For Sn4Se3S5 (Pm), which share of Se replaced by Te brings the density to 5.280 g/cm³, within 0.020 g/cm³? We calculate it with PBE+D3(BJ), using CP2K 2026.2. Only 0, 33.3, 66.7 and 100 % are possible settings for a run here.

At 0 % the result is 5.082 g/cm³. The first run used a setting at the end of the range. Its result was too low. Only settings on one side remain. The next run uses 33.3 %. It gives 5.173 g/cm³. Drawing a line through the last two points puts the target near 72 %. We take 66.7 %, the closest option, and get 5.292 g/cm³. That is inside the tolerance. No further runs are needed.

For reference, the table collects all runs from above in the order they were carried out.

```
share replaced (%)  density (g/cm³)
0                             5.082
33.3                          5.173
66.7                          5.292
```